Among 10 crystals that contain nickel, which one has a longitudinal speed of sound of 4.539 km/s, within 0.080 km/s? PET-OMat-S calculations in UPET 0.3.1 are run for one candidate at a time.

Earlier calculations give the volume per atom of each candidate:

```
candidate           volume per atom (Å³)
Y2MgCdNi (Cmmm)                     23.4
VNi4Mo (Pmmm)                       11.9
Co2Ni4PtIrSi8 (Pm)                  12.8
NaSmNi4Si2 (P-6m2)                  16.9
CoNi2Cu (C2/m)                      11.0
FeNiPt2 (Pmmm)                      13.2
LiMn2NiSb2 (R3m)                    18.1
Fe2NiPt5 (I4/mmm)                   14.3
In2Ni2Cu (P3m1)                     16.4
Fe7NiB4 (Cmm2)                       9.0
```

For crystals that contain nickel, earlier results indicate that the longitudinal speed of sound is mostly lower where the volume per atom is larger. The search uses this to decide which candidate to try. Run 1 is VNi4Mo. Its longitudinal speed of sound comes out as 6.099 km/s. Too high, so the search moves to a larger volume per atom. LiMn2NiSb2 has 18.1 Å³ and gives 4.133 km/s. A straight line through the last two results puts the target at a volume per atom of about 16.8 Å³. Of the candidates left, NaSmNi4Si2 comes nearest, with 16.9 Å³. It gives 4.543 km/s. That matches 4.539 km/s. Search done after three runs.